Among 12 crystals that contain palladium, a crystal with a Debye temperature of 253.9 K, within 7.0 K, was sought. Candidates were calculated one after another using SevenNet-0 in SevenNet 0.13.0.

The candidates and their known mean atomic mass were as follows.

```
candidate           mean atomic mass (u)
CdPd (P4/mmm)                      109.4
Ni3Ag2PdSn2 (Pm)                    92.0
ZnPdO2 (Pmna)                       50.9
Cs2NiPd2Se4 (Fmmm)                  94.8
Pd3IrSi3Ge (Pm)                     83.5
CoNi3Pd4 (R-3m)                     82.6
Ni2Pd2SiGe3 (Pm)                    72.0
MnPd (P4/mmm)                       80.7
Mn2PdPt (Pmmm)                     102.8
Ti3Co2PdGe3 (Amm2)                  65.1
YbPd3Pt2 (Cmmm)                    147.1
Pd3GePb2 (R-3m)                    134.4
```

Candidates were picked using a trend seen in earlier results for crystals that contain palladium, where those with a higher mean atomic mass mostly showed a lower Debye temperature.

Pd3IrSi3Ge was calculated first and gave 220.9 K. Being too low, the value called for a crystal with a lower mean atomic mass. Ni2Pd2SiGe3, at 72.0 u, was chosen and gave 249.4 K. This crystal met the tolerance, and the search ended with it. In total, two runs were made.